Goal of this search: a lattice parameter a of 5.156 Å for InSiPb (P6_3/mmc), with a tolerance of 0.002 Å. The setting varied is pressure. Calculations use r2SCAN in VASP 6.6.1. Only a limited set of settings is available. It consists of 0, 0.5, 1 and 1.5 GPa.

First try: 0 GPa. This gives 5.184 Å. Our value is too high. Because pressure usually shortens the lattice parameters, the search moves toward 0.5 GPa. That run gives 5.170 Å. Draw a straight line through the last two results. It hits the target at about 1.00 GPa. We run the nearest setting, 1 GPa, and get 5.156 Å. This is within the tolerance. The search ends.